For MnFe (P4/mmm), the thickness of a film with (110) faces is sought at which the surface energy equals 1.636 J/m² to within 0.020 J/m². The calculations use SevenNet-0 in SevenNet. The runs are restricted to the settings 3.4, 5.1, 6.9 and 8.6 Å. Intermediate values cannot be computed.

A first run is made at 5.1 Å. It gives 1.720 J/m². As the value is above the target and one run cannot show the direction, the next run is at 6.9 Å. The result is 1.718 J/m². Moving in the same direction, the next run is made at 8.6 Å, since the last step fell short. The result is 1.639 J/m². This value meets the tolerance, and no further runs are needed.